## Screening of crystals that contain indium for a target volume per atom

It was to be determined which of 11 crystals that contain indium has a volume per atom of 27.59 Å³ within 0.60 Å³. Candidates were calculated one after the other using SevenNet 0.13.0 at the SevenNet-0 level. The following table lists the candidates together with their known mean atomic mass.

| candidate | mean atomic mass (u) |
|---|---|
| Zn2In2CdO6 (R3m) | 52 |
| Ga5InSb3As3 (Cm) | 88 |
| In3TlN4 (P3m1) | 76 |
| AlIn3N4 (R3m) | 53 |
| YIn3O6 (R3) | 53 |
| Hf4Ta2In5 (C2/c) | 150 |
| InAuBi (P4/nmm) | 174 |
| Al10GaInP6N6 (P1) | 30 |
| AlGaInP3 (Cm) | 51 |
| AlGa2In3N6 (Cm) | 50 |
| Ga2InAs3 (Imm2) | 80 |

Earlier results for crystals that contain indium show that those with a higher mean atomic mass mostly have a larger volume per atom. This is used to guide the choice of candidates.

The first candidate was AlGa2In3N6, for which a volume per atom of 13.63 Å³ was obtained. Since the last result was too low, a candidate with a higher mean atomic mass was taken. For Hf4Ta2In5 (150 u), 21.96 Å³ was obtained. A result below the target was obtained, so InAuBi was selected, having a higher mean atomic mass of 174 u. The calculation gave 27.53 Å³. This crystal meets the tolerance and is recorded as the result of the search, which required three runs.